## Tuning the mean nearest-neighbour distance of Ga4Te2SeS (P3m1) by biaxial strain in the (0001) plane

This workflow looks for the biaxial strain in the (0001) plane that brings the mean nearest-neighbour distance of Ga4Te2SeS (P3m1) to 2.515 Å, allowing a deviation of 0.002 Å, and answers the question with PBE+D3(BJ) calculations in GPAW. The available settings are -2.4, -1.2, 0, +1.2 and +2.4 %, and runs at any other setting are not possible.

At 0 %, the starting point, the result is 2.500 Å. The value obtained so far is too low. Because stretching a crystal usually moves its atoms apart, the search moves to +2.4 %, which gives 2.518 Å. With the target enclosed by the runs at 0 % and +2.4 %, a setting in between, +1.2 %, is chosen next. It gives 2.509 Å. No available setting meets the tolerance. The target of 2.515 Å lies between the results of the neighbouring settings +1.2 % and +2.4 %, but both miss it by too much. Of the two, +2.4 % comes closest with 2.518 Å, and linear interpolation places the target at roughly +2.0 %.